Selection of a crystal from crystals of four elements by its maximum zone-centre phonon frequency without LO shift

We search among 15 crystals of four elements for a crystal with a maximum zone-centre phonon frequency without LO shift of 444.2 cm⁻¹, within 30.0 cm⁻¹. We calculate the maximum zone-centre phonon frequency without LO shift for one candidate at a time with PET-MAD-S 1.6+D3(BJ) in UPET. We list the volume per atom of all candidates, taken from earlier calculations, in the table below.

| candidate | structure | volume per atom (Å³) |
|---|---|---|
| Zn2Hg2SeS3 | R3m | 23.1 |
| Zn5PbSe3S3 | Cm | 22.9 |
| V2AuSbO7 | C2 | 14.3 |
| Al2Cu2SeS3 | C2 | 18.8 |
| CdHgSeS | P3m1 | 27.0 |
| Al4TeSe2S | P3m1 | 25.4 |
| In8Te2Se3S3 | Pm | 29.8 |
| BaLiTeF | P4/nmm | 24.2 |
| ZnCdAsBr | R3m | 28.0 |
| YSc3In2N6 | Pmm2 | 12.2 |
| Y2ScInN4 | C2/m | 13.1 |
| AlB5PN5 | Cm | 11.6 |
| MgScSe2I | I-4m2 | 29.0 |
| WMoTe2Se2 | Pmn2_1 | 23.3 |
| TiPtSe2S2 | Cm | 20.4 |

The choice of candidates follows a trend seen in earlier results for crystals of four elements. In these, a larger volume per atom usually comes with a lower maximum zone-centre phonon frequency without LO shift.

Zn5PbSe3S3 comes first, with a calculated maximum zone-centre phonon frequency without LO shift of 346.4 cm⁻¹.

To bring the value up, we move to TiPtSe2S2, which has a smaller volume per atom (20.4 Å³). Its result is 399.8 cm⁻¹.

A straight line through the last two results puts the target at a volume per atom of about 18.3 Å³. Of the remaining candidates, Al2Cu2SeS3 comes closest (18.8 Å³) and gives 435.2 cm⁻¹.

The value matches the target of 444.2 cm⁻¹ within the tolerance, so this crystal ends the search after three runs.